### A screen of crystals that contain magnesium by effective electron mass

Which of 13 crystals that contain magnesium has an effective electron mass of 0.361 mₑ, within 0.010 mₑ? The effective electron mass is calculated for one candidate at a time. The calculations use r2SCAN in the unnamed code. The minimum direct gap of every candidate is known from earlier calculations. Here they are.

```
candidate     structure  minimum direct gap (eV)
LiMg2InS4         I-42m                    3.286
Mg3Cd2Te3Se2         Cm                    1.891
MgZn5Te5S          P3m1                    1.075
MgZn2Cd3O6         P31m                    0.768
Mg2SiGeO6          C2/m                    4.577
MgTi2GeO6            R3                    2.229
MgHf2ZnO6            R3                    5.237
MgHgH3F            Amm2                    0.992
MgZnCd4Te6           Cm                    1.435
MgGeO3              R-3                    4.994
Mg2AlAgSe4        I-42m                    2.462
Mg2ZnCd2Te5         R3m                    1.566
MgZn4Te5            R3m                    1.828
```

Among crystals that contain magnesium, a larger minimum direct gap mostly goes with a larger effective electron mass. Earlier results show this. We use it to pick the next candidate. The first calculation is for Mg3Cd2Te3Se2. It gives an effective electron mass of 0.178 mₑ. This lies below the target. A larger minimum direct gap should help. Mg2AlAgSe4 is taken next, with a minimum direct gap of 2.462 eV. The result is 0.193 mₑ. That is too low. So the next crystal should have a larger minimum direct gap. The choice is LiMg2InS4, with a minimum direct gap of 3.286 eV. It gives 0.338 mₑ. The value is too low. The next crystal, MgGeO3, has a larger minimum direct gap: 4.994 eV. It gives 0.357 mₑ. This crystal meets the target of 0.361 mₑ. The search is complete.